For 13 crystals of space group P4/mmm, the question is which one has a density of 8.3 g/cm³, give or take 0.2 g/cm³. The density of each candidate is calculated in turn with PET-OMAD-S in UPET.

The following table lists the known mean atomic mass of each candidate.

| candidate | mean atomic mass (u) |
|---|---|
| TiTa3C4 | 79.85 |
| HfSF2 | 62.14 |
| ReMoO6 | 47.27 |
| Ba2ZrTiO6 | 50.97 |
| Li2HI | 35.45 |
| AgBiTe2 | 143.01 |
| CdSnSe2 | 97.27 |
| Ti4Nb3Al9 | 44.56 |
| CsSnICl2 | 89.88 |
| ZnPtTeSe | 116.76 |
| Al2RhRu | 64.49 |
| TiZnPd2 | 81.52 |
| TiMoN2 | 42.96 |

Earlier results for crystals of space group P4/mmm show that those with a higher mean atomic mass mostly have a higher density. This guides the choice of candidates.

A first calculation for TiTa3C4 yields a density of 12.4 g/cm³. With the result too high, Li2HI follows, having a lower mean atomic mass of 35.45 u. It gives 2.9 g/cm³. The last two results, joined by a straight line, point to a mean atomic mass near 60.69 u. Next is HfSF2, whose mean atomic mass of 62.14 u is the closest remaining. The result is 5.1 g/cm³. The result falls short of the target. Moving to a higher mean atomic mass, the next candidate is Al2RhRu (64.49 u), which gives 8.2 g/cm³. Here the search is complete. This is the crystal that matches 8.3 g/cm³.